My question here is simple: what biaxial strain in its plane brings the electron affinity of LiBiBr4 (single layer) to 4.521 eV, give or take 0.007 eV? To find out, I ran PBEsol calculations in VASP. Only the following settings could be computed: -0.5, 0, +0.5 and +1 %.

At 0 %, the result is 4.506 eV.

That is too low, and one run does not tell me which way to go, so I tried +0.5 % next. It gives 4.540 eV. No available setting meets the target of 4.521 eV within the tolerance. It sits between the results for 0 % and +0.5 %, which are neighbours, and the nearer one is 0 % at 4.506 eV. Interpolating linearly between the two puts the target at about +0.22 %.